# Locating a wanted surface energy among films with (10-10) faces that contain nickel

Among 14 films with (10-10) faces that contain nickel, the search is for a crystal with a surface energy of 2.15 J/m², within 0.07 J/m², and the candidates are taken one by one and calculated with PET-OMat-S using UPET 0.3.1. The table below gives the mean nearest-neighbour distance of the candidates, taken from earlier calculations.

| candidate | crystal structure | film | mean nearest-neighbour distance (Å) |
|---|---|---|---|
| TiGaNi(10-10) | P-62m | 11.6 Å | 2.481 |
| Co3Ni2Ir(10-10) | P-3m1 | 6.6 Å | 2.422 |
| Al3NiCu2(10-10) | P-3m1 | 14.3 Å | 2.494 |
| Nb2Al3Ni(10-10) | P6_3/mmc | 13.3 Å | 2.576 |
| MnNi(10-10) | R-3m | 4.9 Å | 2.434 |
| HfNi2Sb(10-10) | P6_3/mmc | 3.7 Å | 2.446 |
| NiPd5(10-10) | P-3m1 | 7.2 Å | 2.620 |
| InNi(10-10) | P6/mmm | 16.5 Å | 2.605 |
| ThInNi(10-10) | P-62m | 18.8 Å | 2.821 |
| NiPdBi2(10-10) | P-3m1 | 14.7 Å | 2.701 |
| Ni2P(10-10) | P-62m | 20.1 Å | 2.231 |
| FeNi(10-10) | R-3m | 5.7 Å | 2.444 |
| NiCuSb2(10-10) | P-3m1 | 3.5 Å | 2.555 |
| NiBi(10-10) | NiAs type | 3.6 Å | 2.631 |

Earlier results for films with (10-10) faces that contain nickel show that those with a larger mean nearest-neighbour distance mostly have a lower surface energy, and this trend guides the choice of candidates.

The search opens with InNi(10-10), for which the surface energy comes to 1.03 J/m².

With the value too low, the next choice is Co3Ni2Ir(10-10), which has a smaller mean nearest-neighbour distance of 2.422 Å and gives 2.29 J/m².

A linear estimate based on the last two results suggests a mean nearest-neighbour distance of about 2.442 Å. Of the remaining crystals, FeNi(10-10) (2.444 Å) lies nearest to this, and its result is 2.33 J/m².

Contrary to what the rule of thumb suggests, the value for FeNi(10-10) lies further from the target, and the mean nearest-neighbour distance clearly does not account for everything. The search proceeds nonetheless. With the value too high, the next choice is TiGaNi(10-10), which has a larger mean nearest-neighbour distance of 2.481 Å and gives 2.11 J/m².

It follows that this is the crystal being looked for, found after four runs.